A screen of crystals that contain indium for a desired formation energy

The question addressed here is which of 10 crystals that contain indium has a formation energy of −0.30 eV/atom, within 0.03 eV/atom. The formation energy is calculated with PBEsol in VASP for one candidate at a time.

Each candidate's mean atomic mass is available beforehand and is given in the following table.

| candidate | structure | mean atomic mass (u) |
|---|---|---|
| YGa3In2N6 | P3m1 | 51.0 |
| In2Ag3Au3 | P-6m2 | 143.0 |
| ScIn6BN8 | P-42m | 53.5 |
| Ca3In2P4 | Pnnm | 52.6 |
| AlIn3Sb2N2 | Pmm2 | 80.4 |
| GaInSbAs | Ima2 | 95.3 |
| Al2GaIn2As3P2 | Pm | 64.0 |
| Al2In2Se5S | C2 | 71.1 |
| In2Ni3Ag | P6/mmm | 85.6 |
| In2AsN | P3m1 | 79.6 |

The choice of candidates is guided by earlier results for crystals that contain indium, in which the formation energy is mostly higher where the mean atomic mass is higher.

Starting with In2Ag3Au3, the calculation gives a formation energy of −0.12 eV/atom. With the value too high, the next choice is GaInSbAs, which has a lower mean atomic mass of 95.3 u and gives −0.13 eV/atom. Because the value exceeds the target, AlIn3Sb2N2 is tried next, since its mean atomic mass of 80.4 u is lower. It returns 0.05 eV/atom. The outcome for AlIn3Sb2N2 goes against the rule of thumb, since it lies further from the target, and so the mean atomic mass cannot be all that matters. The search carries on. Because the value exceeds the target, YGa3In2N6 is tried next, since its mean atomic mass of 51.0 u is lower. It returns −0.47 eV/atom. A straight line through the last two results puts the target at a mean atomic mass of about 60.6 u. Among the remaining candidates, Al2GaIn2As3P2 comes nearest, with 64.0 u, and it gives −0.32 eV/atom. This is accordingly the crystal that the search set out to find.